Using MEAM in LAMMPS 22 Jul 2025, the mean nearest-neighbour distance of 13 crystals that contain iron is calculated one at a time until one comes to 2.4541 Å, within 0.0030 Å. Here are the candidates with their mean atomic masses, which are known in advance:

```
candidate	mean atomic mass (u)
MnFe3CoNi3 (Amm2)	57
MnFeCoNi (P4mm)	57
Fe2Co3Ni5 (P4/mmm)	58
FeNi (CsCl type)	57
FeCoNi (C2/m)	58
FeCo3 (Cu3Au type)	58
Fe3Ni5 (Pmm2)	58
Fe3CoNi8 (C2/m)	58
Mn2Fe3Co3 (Pmma)	57
Mn2Fe3Co3 (Pmmm)	57
MnFeCo2 (P2/m)	57
MnFe2Ni9 (P4/mmm)	58
FeCo2Ni (P4/mmm)	58
```

In earlier results for crystals that contain iron, the ones with a higher mean atomic mass were mostly also the ones with a larger mean nearest-neighbour distance, and that guided the order of the search. Starting with FeCo2Ni, the result was 2.4987 Å. Too high, so the search moved to a lower mean atomic mass. The next candidate, MnFe3CoNi3 with 57 u, gave 2.4549 Å. That matches the target of 2.4541 Å within the tolerance, so this is the crystal I was looking for. It took two runs to find it.